Searching among crystals that contain lithium for a given minimum direct gap

Calculations with PBE in CP2K are used to search 13 crystals that contain lithium for one whose minimum direct gap comes to 5.095 eV, allowing a deviation of 0.100 eV, with one candidate calculated at a time. Structural relaxation had been performed earlier with LDA, and the resulting crystal structures were used as they were.

For all candidates the mean atomic mass is known in advance, as the following table shows.

```
candidate	structure	mean atomic mass (u)
Li2TeO3	Cc	31.58
Li8GeO6	P6_3cm	14.94
LiNbO3	R-3c	29.57
Li2TaNbO6	C2	38.37
Li2TaNbO6	R-3	38.37
Li2TaVO6	C2/m	34.18
Li2TaNbO6	P4/mmm	38.37
Li2TaNbO6	R3	38.37
LiNbO3	R3c	29.57
LiAsSe2	Cm	59.95
Li8SiO6	P6_3cm	11.97
Li8SnO6	P6_3cm	18.01
Li2SnBiAsS6	P3	55.35
```

The choice of candidates is guided by earlier results for crystals that contain lithium, in which the minimum direct gap is mostly smaller where the mean atomic mass is higher.

The search begins with Li2TaVO6, whose minimum direct gap comes out as 1.733 eV.

The result is too low, so a candidate with a lower mean atomic mass is needed, and Li8SiO6, at 11.97 u, gives 5.079 eV.

The calculation for Li8SiO6 gives 5.079 eV, close enough to 5.095 eV, and the search therefore stops after two runs.